## Setting the density of AlInSbP (R3m) by means of biaxial strain in the (0001) plane

The density of AlInSbP (R3m) depends on the biaxial strain in the (0001) plane. The aim is a value of 4.58 g/cm³, within 0.01 g/cm³. The runs use r2SCAN+D3(BJ) in VASP 6.6.1. Calculations are available only at -2, -1, 0, +1 and +2 %.

The starting point is -2 %. There the value is 4.65 g/cm³.
A result that is too high calls for a change of setting. The change is chosen because stretching a crystal usually lowers its density. -1 % is taken next. It yields 4.58 g/cm³.
The tolerance is met. The search took two runs in total.